Which pressure brings the minimum direct gap of YGaInN3 (C2/m) to 1.108 eV, within 0.020 eV, was established by successive PBE calculations with CP2K 2026.2. The crystal structures used in these calculations had previously been relaxed with PBEsol. Calculations are available only at 0, 3, 6 and 12 GPa, so the search is confined to these settings.

The first calculation, at 0 GPa, gives 0.922 eV. With the first run placed at one end of the range of settings and its result too low, the remaining candidates all lay on one side, and the following run, at 3 GPa, gave 1.020 eV.

From the last two runs, a linear estimate puts the target at roughly 5.7 GPa. The closest setting that can be used is 6 GPa, where the value is 1.115 eV. This is close enough to the target of 1.108 eV, and the search ended after three runs.

The runs described above are listed in the following table in the order in which they were carried out.

| pressure (GPa) | minimum direct gap (eV) |
|---|---|
| 0 | 0.922 |
| 3 | 1.020 |
| 6 | 1.115 |